I searched 12 crystals of four elements for a mean nearest-neighbour distance of 2.1334 Å, allowing 0.0300 Å either way, calculating one candidate at a time with MACE-MPA-0 in MACE. The mean atomic mass of each candidate was already known. I list it below.

```
candidate    structure  mean atomic mass (u)
KZn4BiO3         P-6m2                    62
InCuAgPd3         P3m1                   101
CaFe2Si4O12         C2                    24
Mg2Zn3Hg3S8       P3m1                    69
Sr2ZrTiO6         P4mm                    41
HfNbCo4Si4        Cmmm                    62
Pb4Te2SeS         C2/m                   149
MgZn2SnO4           Cm                    42
La2ScGaO6        Fm-3m                    49
Co2NiIrAs2       P-62m                    86
CaZnGe2O6       P4/mmm                    35
Zr2NbMoC4         C2/m                    52
```

Earlier results show that, among crystals of four elements, a higher mean atomic mass mostly goes with a larger mean nearest-neighbour distance. This guided which candidate I tried next.

The search began with CaZnGe2O6, which gave a mean nearest-neighbour distance of 2.0222 Å. The value lies below the target, so I went on to La2ScGaO6, whose mean atomic mass is higher (49 u). It gave 2.1320 Å. That matches the target of 2.1334 Å within the tolerance, which makes this crystal the one sought. The search took two runs.